# Searching crystals that contain indium for a wanted minimum direct gap

Using PBE in the unnamed code, the minimum direct gap was calculated for one candidate at a time, to find which of 16 crystals that contain indium reaches 0.76 eV, within 0.06 eV. Below, each candidate is listed with its volume per atom as found in earlier calculations.

| candidate | structure | volume per atom (Å³) |
|---|---|---|
| ScInTeS2 | Imm2 | 33.714 |
| NbInO4 | Cmmm | 12.740 |
| Y3In2N5 | R-3m | 14.027 |
| Zn2InCuSe4 | I-42m | 24.471 |
| LiInTeSe | P3m1 | 24.944 |
| AlInO3 | R32 | 10.899 |
| AlInAsP | P-4m2 | 24.867 |
| LuInO3 | R-3c | 14.301 |
| AlInHgSe2O2 | C2 | 23.786 |
| Ga3InP4 | Amm2 | 22.228 |
| ScAl2InCd2O8 | Pm | 12.403 |
| AlGaIn2AsP3 | Pmm2 | 24.185 |
| ScGaIn2N4 | Cm | 14.551 |
| Al2InAs2P | Imm2 | 24.347 |
| Ba2YInTe5 | Cmc2_1 | 37.341 |
| Al3GaIn4O12 | R3 | 10.779 |

For crystals that contain indium, previous calculations suggest a simple rule: where the volume per atom is larger, the minimum direct gap is mostly smaller. The next candidate is picked accordingly.

First in line is ScInTeS2. Its minimum direct gap is 1.66 eV. The result lies above the target. We therefore moved to a larger volume per atom and tried Ba2YInTe5 (37.341 Å³), which gives 0.73 eV. That settles it: Ba2YInTe5 gives 0.73 eV, close enough to 0.76 eV, after two runs.